## Tuning the strain normal to the plane of Ru4SiGe3 (R3) by biaxial strain in the (0001) plane

The task is to determine the biaxial strain in the (0001) plane that brings the strain normal to the plane of Ru4SiGe3 (R3) to -0.910 %, allowing a deviation of 0.100 %. Each run is a PBEsol calculation in GPAW. Consider only -2, -1, +1 and +2 %, since runs at any other setting are not possible here.

The first run, at +1 %, gives -0.612 %. With the value too high, the next setting is chosen on the side indicated by the fact that a crystal that is stretched in a plane usually gets thinner across it. This is +2 %, and the result is -1.155 %. Result. Between +1 % and +2 % there is no further setting, and the target -0.910 % lies between their results. Neither is within the tolerance. The best available choice is +2 %, which gives -1.155 %. Interpolating linearly, the target corresponds to about +1.5 %.